The task is to find, among 12 crystals that contain fluorine, one with a band gap of 5.1 eV, within 0.3 eV. Candidates are calculated one by one with HSE06 in the unnamed plane-wave code.

Below is the formation energy for each candidate, taken from earlier calculations.

| candidate | structure | formation energy (eV/atom) |
|---|---|---|
| InAsF6 | R-3 | −2.191 |
| NaBF4 | Cmcm | −3.103 |
| BaAgSeF | P4/nmm | −2.214 |
| MgHfF6 | R-3 | −3.895 |
| CoPtF6 | R-3 | −1.901 |
| La2SeNF | C2/m | −2.591 |
| CaPb3F8 | Pm-3m | −2.803 |
| SrReF6 | R-3m | −2.951 |
| MgZrF6 | R-3 | −3.879 |
| MnCoF6 | R-3 | −2.500 |
| CaSnF6 | Fm-3m | −3.210 |
| MgMnF6 | Fm-3m | −2.920 |

Earlier results for crystals that contain fluorine show a trend. Those with a higher formation energy mostly have a smaller band gap. This guides the choice.

First candidate: CoPtF6, giving 3.7 eV. The value falls short. The choice moves to a lower formation energy: BaAgSeF, at −2.214 eV/atom. It gives 2.2 eV. For BaAgSeF the value went the wrong way. The rule of thumb failed here. The formation energy is not the only factor. The search continues. Since the result is too low, the next candidate has a lower formation energy. This is MgMnF6, with −2.920 eV/atom. Its result: 5.0 eV. The result is within the tolerance. The search ends with this crystal.